### Dependence of the minimum direct gap of GaInTeSe (Ima2) on the biaxial strain in the (001) plane

For GaInTeSe (Ima2), the biaxial strain in the (001) plane is varied until the calculated minimum direct gap equals 0.672 eV within 0.010 eV. All runs use r2SCAN in VASP. Calculations are available only at the settings -3.6, -2.4, -1.2 and 0 %.

Starting at 0 %, the calculation produces 0.751 eV. First run: extreme setting, value too high. Only the settings on one side remain, so -2.4 % comes next. Result: 0.579 eV.

The last two results, joined by a straight line, point to about -1.1 %. Since the nearest available setting is -1.2 %, the next run is made there. It gives 0.672 eV. This is close enough to the target of 0.672 eV, and the search stops.